Goal: pick, from 13 crystals of space group Pm, a crystal with a density of 4.183 g/cm³ within 0.200 g/cm³. The density comes from rev-vdW-DF2 runs in CP2K, one candidate at a time. We have the mean atomic mass for all candidates in advance, as listed here.

```
candidate,mean atomic mass (u)
ReMoS4,68.40
Bi4Se4IBr3,126.53
ZrHfTaSi,119.69
Nb3AlGa2N8,39.80
Ge4Se7S,72.95
ScGe4Bi3Te10,124.36
Si3Ge2SnC2,46.53
Re3WTe7S,138.98
V2W2SeS7,64.41
Al3Ga2B3N8,22.80
HfTiSe2S2,74.74
Si5C3,22.06
Ti5Pt3Si8,65.58
```

The choice draws on earlier results for crystals of space group Pm: where the mean atomic mass is higher, the density is mostly higher as well. First, ReMoS4 yields 6.384 g/cm³. The result exceeds the target. We move to a lower mean atomic mass and take Al3Ga2B3N8 (22.80 u), which yields 4.196 g/cm³. This crystal meets the target of 4.183 g/cm³, so the search ends after two runs.